The task is to find, among 16 films that contain phosphorus, one with an ionisation energy within 0.04 eV of 5.25 eV. Each candidate requires a separate PBEsol calculation in Quantum ESPRESSO. Known band gap of the candidates (earlier calculations):

| candidate | crystal structure | film | band gap (eV) |
|---|---|---|---|
| Al4GaP5(11-20) | R3m | 7.7 Å | 1.24 |
| AlInP2(11-20) | R3m | 4.0 Å | 1.96 |
| AlGa2P3(100) | I-4m2 | 7.7 Å | 1.17 |
| In5SbP4(11-20) | R3m | 4.2 Å | 1.61 |
| B10As2P3N5(11-20) | – | 7 Å, As at the surface | 0.22 |
| AlGa2InP4(010) | Cm | 5.9 Å | 1.10 |
| Ga5As2P3(100) | C2 | 8.7 Å | 0.90 |
| Al4InAs2P3(100) | Imm2 | 4.0 Å | 1.75 |
| Al2PN(11-20) | R3m | 3.4 Å | 2.64 |
| AlGa3AsP3(11-20) | R3m | 5.8 Å | 0.29 |
| B3AsP2(110) | – | 10 Å, As at the surface | 0.39 |
| Al3In2As2P3(11-20) | R3m | 6.1 Å | 0.49 |
| AlGa2P2N(100) | Imm2 | 7.2 Å | 0.45 |
| Al4InP5(11-20) | R3m | 3.9 Å | 2.09 |
| Ga2InP3(110) | Cmc2_1 | 3.9 Å | 2.15 |
| AlGa2As2P(100) | I-4m2 | 7.9 Å | 1.00 |

Earlier results for films that contain phosphorus show that those with a larger band gap mostly have a higher ionisation energy. This guides the choice of the next candidate.

Calculation begins with Al4InAs2P3(100), which gives 5.56 eV.

Since the value lies above the target, AlGa2InP4(010) is chosen for its smaller band gap of 1.10 eV. It yields 5.64 eV.

The result for AlGa2InP4(010) runs counter to the expected trend and moves away from the target, which shows that more than the band gap is involved. Further candidates are calculated. Since the value lies above the target, B10As2P3N5(11-20) is chosen for its smaller band gap of 0.22 eV. It yields 4.85 eV.

From a straight line through the two latest results, the band gap sought is about 0.67 eV, so Al3In2As2P3(11-20), whose band gap of 0.49 eV is nearest among those remaining, is calculated next. It gives 5.42 eV.

A straight line through the last two results puts the target at a band gap of about 0.41 eV. Of the crystals left, B3AsP2(110) comes nearest, with 0.39 eV, and gives 5.21 eV.

This crystal is the one sought, and the search ends after five runs.